The question here: at what strain along [100] under uniaxial stress does the density of CeAlGe (I4_1md) reach 6.18 g/cm³, within 0.01 g/cm³? We answer it with PBEsol calculations in GPAW. Calculations can be done at -3, -1.5, 0, +1.5 and +3 % and at no other settings.

At 0 %, the first result is 6.15 g/cm³. The current value is too low. From physics, stretching a crystal usually lowers its density, so the search moves on to -3 %. The result is 6.22 g/cm³.

Going by a straight line through the two latest runs, the target sits at about -1.3 %. We run at -1.5 % and obtain 6.18 g/cm³. That is within the tolerance, so the search ends here after three runs.

All runs so far, listed in the order they were done:

| strain (%) | density (g/cm³) |
|---|---|
| 0 | 6.15 |
| -3 | 6.22 |
| -1.5 | 6.18 |